The thickness of a film with (10-10) faces at which the density of states near the Fermi level of Sc2VN3 (P-3m1) reaches 0.554 states/eV per atom, within 0.008 states/eV per atom, is sought by calculations with PBE in SIESTA. Calculations are available for 5.3, 8, 10.7 and 13.3 Å only.

The search is started at 13.3 Å, which gives 0.400 states/eV per atom. A value that is too low was obtained in the first run, which used the extreme setting. Only one side is therefore left, and 10.7 Å is run next, giving 0.405 states/eV per atom.

The setting is moved on in the same direction to 8 Å, as the last step was too short. The result is 0.436 states/eV per atom. The direction was correct, though the target was not yet reached. At 5.3 Å, further along, 0.557 states/eV per atom is obtained. The target of 0.554 states/eV per atom is met within the tolerance, and the search is stopped.